Question: which thickness of a film with (11-20) faces brings the mean nearest-neighbour distance of MoN (WC type) to 2.1406 Å, within 0.0020 Å? Method: PBE in SIESTA. Only 5.7, 7.1, 8.5 and 10 Å can be used as settings.

First run: 2.1295 Å at 8.5 Å. Too low. A single run cannot show the direction, so 7.1 Å is tried next. It gives 2.1274 Å.

Wrong direction. The search switches to 10 Å. There the value is 2.1416 Å. 10 Å gives 2.1416 Å, which matches 2.1406 Å within the tolerance. The search used three runs.